Search for the strain along [1-100] under uniaxial stress that brings the density of Ta3AlC2 (P6_3/mmc) to 12.529 g/cm³, within 0.008 g/cm³, using PET-MAD-S 1.6 calculations in UPET. The available settings are -2, -1, 0, +1 and +2 %. No runs are possible between or beyond them.

Began at 0 % and got 12.496 g/cm³. As the value is too low and stretching a crystal usually lowers its density, the search moves to -2 %. This gives 12.571 g/cm³.

The last two runs, joined by a straight line, meet the target at roughly -0.9 %. Using -1 %, the nearest available, gives 12.524 g/cm³. This is close enough to 12.529 g/cm³, so the search ends here, after three runs.